Share of In replaced by Al and the maximum zone-centre vibration frequency of In4AsP3 (I2_12_12_1)

Calculations with PBE in the unnamed plane-wave code show at which share of In replaced by Al the maximum zone-centre vibration frequency of In4AsP3 (I2_12_12_1) comes to 308.61 cm⁻¹, within 7.00 cm⁻¹. We can compute results at 0, 12.5, 62.5, 87.5 and 100 %, and at no other setting.

The search begins at 87.5 %, with a result of 438.46 cm⁻¹. This lies above the target. To learn which way to go, a second run follows at 100 %. It yields 446.06 cm⁻¹. The value moved away from the target. We try the other direction, at 62.5 %. It yields 422.90 cm⁻¹. The value moved the right way but has not reached the target. We continue to 12.5 %. It yields 385.40 cm⁻¹. This moved toward the target, but not far enough. We go further, to 0 %. The result is 312.65 cm⁻¹. This is close enough to the target of 308.61 cm⁻¹. The search stops here.